HfSnO4 (P-4m2): finding the pressure that gives the wanted change in volume per atom

At what pressure does the change in volume per atom of HfSnO4 (P-4m2) reach −5.79 %, within 0.40 %? We answer this with PBEsol calculations in VASP. Only a fixed set of settings can be run: 5, 10, 15 and 20 GPa.

First run: at 15 GPa, we get −6.72 %. We are below the target, but one run gives no direction. The second run, at 20 GPa, gives −8.44 %. Using a straight line through the last two runs, we expect the target near 12.3 GPa. The closest setting is 10 GPa, and it gives −4.79 %. Neither 10 GPa nor 15 GPa gives a result within the tolerance. These two settings sit next to each other, and −5.79 % lies between what they give. So there is no setting left to try. The nearest result comes from 15 GPa: −6.72 %. Joining the two results with a straight line gives about 12.6 GPa for the target.